The volume per atom of Sr3ZrTi2O9 (P-3m1) is to be brought to 12.31 Å³ (tolerance 0.02 Å³) by varying the strain along [0001] under uniaxial stress. Each run uses LDA in VASP. Available settings for the runs: -3, -1.5, 0, +1.5 and +3 %. No other values can be run.

Starting at −3 %, the result is 12.08 Å³. Current value: too low. Since stretching a crystal usually gives it more volume, the next setting is −1.5 %. Result: 12.16 Å³. A straight line through the last two runs reaches the target at about +1.3 %. Nearest available setting +1.5 %: 12.32 Å³. Search complete after three runs: +1.5 %, with 12.32 Å³.